### Search among crystals of four elements for a target maximum zone-centre phonon frequency without LO shift

Calculations with PBEsol+U in the unnamed plane-wave code were made, one candidate at a time, to find which of 10 crystals of four elements had a maximum zone-centre phonon frequency without LO shift of 294 cm⁻¹ within 10 cm⁻¹.

For each candidate the bulk modulus was known from earlier calculations, as listed in the following table.

| candidate | structure | bulk modulus (GPa) |
|---|---|---|
| Mg3Zn2CdSe6 | P31m | 53.06 |
| BaCaHf2O6 | Fm-3m | 171.39 |
| Ba2ZrSnO6 | P4/mmm | 157.81 |
| Sr2HfGeO6 | Fm-3m | 181.13 |
| Mg3Zn2CdO6 | P31m | 124.37 |
| HfTiPb2O6 | P4mm | 125.08 |
| KLaZr2O6 | P4/mmm | 166.83 |
| Sr2TiGeO6 | Fm-3m | 185.97 |
| BaCaZr2O6 | Fm-3m | 164.85 |
| KLaSn2O6 | P4/mmm | 157.27 |

Previous results for crystals of four elements indicated that the maximum zone-centre phonon frequency without LO shift mostly rose with the bulk modulus, those with a higher bulk modulus having a higher maximum zone-centre phonon frequency without LO shift. The search followed this.

The first candidate was Mg3Zn2CdO6, with a maximum zone-centre phonon frequency without LO shift of 549 cm⁻¹. Since the value exceeded the target, Mg3Zn2CdSe6, with its lower bulk modulus of 53.06 GPa, was taken next, giving 289 cm⁻¹. This was the crystal that was sought, and the search stopped after two runs.